## Pressure as a route to a target volume per atom in Ga2TeS2 (I4_1md)

Calculations with PET-OMat-S+D3(BJ) in UPET 0.3.1 are used to find the pressure at which Ga2TeS2 (I4_1md) has a volume per atom of 22.35 Å³. A deviation of up to 0.10 Å³ is accepted. A run can be set up at 0, 1, 2 and 4 GPa, but not at any other setting.

A first run at 0 GPa gives 25.00 Å³. So far the result is too high. It is known that pressure lowers the volume per atom. This points to 1 GPa as the next setting, which gives 24.18 Å³.

Drawing a straight line through the last two results puts the target near 3.2 GPa. The next run is at 4 GPa, the nearest setting available, and gives 22.41 Å³. This is within the tolerance, and the search ends after three runs.